The question is which of 12 crystals that contain silver has a formation energy of -0.39 eV/atom, to within 0.05 eV/atom. Candidates are calculated one after the other with PBEsol in VASP 6.6.1.

The following table gives the known mean atomic mass of each candidate.

| candidate | structure | mean atomic mass (u) |
|---|---|---|
| CuAgPt | P3m1 | 122.2 |
| Ca2AgPb | Amm2 | 98.8 |
| CuAgHgSnSe4 | I-4 | 100.8 |
| NbVAg6O8 | C2 | 57.4 |
| NbAg3Se4 | Ima2 | 91.6 |
| AgPd | WC type | 107.1 |
| In4Ni3Cu3Ag2 | P3m1 | 86.8 |
| AlAg2Ru2As | P4mm | 86.6 |
| GaAg3O3 | R32 | 63.0 |
| AlAg2Pd | F-43m | 87.3 |
| MgAg2SiSe4 | I-4 | 73.0 |
| LuTa4AgO12 | P-1 | 66.6 |

Earlier results for crystals that contain silver show that a higher mean atomic mass mostly goes with a higher formation energy. This trend guides the choice of candidates.

The calculation begins with LuTa4AgO12 and yields -2.80 eV/atom.

Since the result is too low, a candidate with a higher mean atomic mass is chosen. CuAgPt has a mean atomic mass of 122.2 u and gives -0.04 eV/atom.

This result is too high. A crystal with a lower mean atomic mass is taken next. This is AgPd, with a mean atomic mass of 107.1 u, and it gives -0.04 eV/atom.

Since the result is too high, a candidate with a lower mean atomic mass is chosen. Ca2AgPb has a mean atomic mass of 98.8 u and gives -0.41 eV/atom.

It meets the target of -0.39 eV/atom within the tolerance. The search ends after four runs.